## Which biaxial strain in the (0001) plane gives Zr3NbC4 (R-3m) the wanted volume per atom

Problem: at which biaxial strain in the (0001) plane does the volume per atom of Zr3NbC4 (R-3m) reach 12.92 Å³, within 0.04 Å³? I answer this with r2SCAN calculations in VASP 6.6.1. Only the following settings can be computed: -2, -1, 0, +1 and +2 %.

A first run at 0 % yields 12.57 Å³.

So far the value is too low. From physics, stretching a crystal usually gives it more volume. I therefore continue with +2 %, and the result is 12.94 Å³. With this I have met the target of 12.92 Å³ after two runs.